### Finding a target band gap among crystals of space group P-4m2

We search among 10 crystals of space group P-4m2 for one whose band gap equals 3.27 eV to within 0.10 eV. Each candidate is calculated in turn, using r2SCAN in the unnamed plane-wave code. Before the search begins, it helps to recall the volume per atom of each candidate, which earlier calculations have already provided. These values are given in the following table.

<table>
<tr><th>candidate</th><th>volume per atom (Å³)</th></tr>
<tr><td>CdHgS2</td><td>25.71</td></tr>
<tr><td>CdGeAs2</td><td>25.41</td></tr>
<tr><td>AgI2</td><td>37.60</td></tr>
<tr><td>Si3Ge</td><td>20.73</td></tr>
<tr><td>Ga3AlN4</td><td>11.13</td></tr>
<tr><td>B2BiAs</td><td>16.90</td></tr>
<tr><td>NaTlS2</td><td>27.96</td></tr>
<tr><td>SiGe3</td><td>22.04</td></tr>
<tr><td>Ga2AsP</td><td>21.46</td></tr>
<tr><td>HfSiO4</td><td>10.26</td></tr>
</table>

For crystals of space group P-4m2, earlier results suggest that the volume per atom and the band gap tend to move in opposite directions: a larger volume per atom mostly comes with a smaller band gap. This guides the choice of candidates.

Taking CdGeAs2 first, we obtain 0.00 eV.

That result is too low, so a crystal with a smaller volume per atom comes next: HfSiO4, whose volume per atom is 10.26 Å³. It gives 3.22 eV.

With that, the search is over, since this crystal matches the target within the tolerance after two runs.